# Screening crystals that contain iridium for a chosen density

Among 12 crystals that contain iridium, I searched for one with a density within 0.5 g/cm³ of 7.2 g/cm³, calculating the candidates one at a time with PBE in VASP.

The table below gives the known mean atomic mass of every candidate.

| candidate | mean atomic mass (u) |
|---|---|
| Ir3O (P6_3/mmc) | 148.16 |
| Ir3F (Cu3Au type) | 148.91 |
| HfIr3 (Cu3Au type) | 188.79 |
| Sc3Ir (ReO3 type) | 81.77 |
| BaIr3 (Cu3Au type) | 178.50 |
| NaIrRe4 (F-43m) | 160.01 |
| AuIr (NiAs type) | 194.59 |
| IrRu3Si (Pm-3m) | 104.70 |
| BaIr2 (P6/mmm) | 173.92 |
| EuIr (rock salt) | 172.09 |
| CsLiIr (P4/nmm) | 110.69 |
| IrF (P4/mmm) | 105.61 |

For crystals that contain iridium, earlier results indicate that a higher mean atomic mass mostly goes with a higher density, and I chose the candidates with this in mind. My first calculation was for NaIrRe4. The result is 16.2 g/cm³. The result lies above the target, so the next candidate was IrRu3Si, with a lower mean atomic mass of 104.70 u. Its result is 10.9 g/cm³. Since the result is too high, the next candidate has a lower mean atomic mass. I chose Sc3Ir (81.77 u), which gives 4.1 g/cm³. I made three runs in total and did not find the crystal I was looking for. By the rule behind the search and the values obtained, its mean atomic mass should lie between 81.77 u and 104.70 u. None of the candidates left untried falls in that window. The nearest value came from Sc3Ir, with 4.1 g/cm³.